The search ran over 14 crystals that contain phosphorus, looking for a maximum zone-centre phonon frequency without LO shift of 503 cm⁻¹ within 20 cm⁻¹. Candidates were calculated one after another with PET-MAD-S 1.6 in UPET.

The mean atomic mass of every candidate was already known and was listed as follows.

```
candidate         mean atomic mass (u)
K2Cd2SbP (P3m1)                  75.96
GaIn2AsP2 (Cm)                   72.71
Ga4Sb2PN (R3m)                   70.92
AlB4As2P3 (R3m)                  31.30
HfTi3P3C (R3m)                   53.38
BaSn2AsP (P4mm)                  96.13
PtP2 (Pa-3)                      85.68
AlGa2PN2 (P3m1)                  37.57
Rb2Na2PBr (P4mm)                 54.63
Nb6AsP5 (Cm)                     65.60
Ga5SbAs3P (Cm)                   72.61
Zr2Ge2PI (P4mm)                  80.93
V2PC (P4/mmm)                    36.22
Ca6As3P (R-3m)                   49.62
```

Earlier work on crystals that contain phosphorus had shown that a higher mean atomic mass mostly meant a lower maximum zone-centre phonon frequency without LO shift, so we chose accordingly. We started with GaIn2AsP2, which gave 345 cm⁻¹. With the result below the target, we chose Rb2Na2PBr, which had a lower mean atomic mass at 54.63 u, and got 251 cm⁻¹. The result for Rb2Na2PBr moved away from the target, against the rule of thumb, so mean atomic mass was not all that mattered. We went on with the search. To bring the value up, the next pick had a lower mean atomic mass. It was AlB4As2P3, whose mean atomic mass was 31.30 u, and the result was 746 cm⁻¹. The linear estimate from the last two results gave a mean atomic mass of about 42.75 u for the target. Nearest among the rest was AlGa2PN2, at 37.57 u, with a result of 744 cm⁻¹. The value was too high. Next came HfTi3P3C, a crystal with a higher mean atomic mass (53.38 u), and it gave 496 cm⁻¹. This was the crystal we wanted, so we stopped there.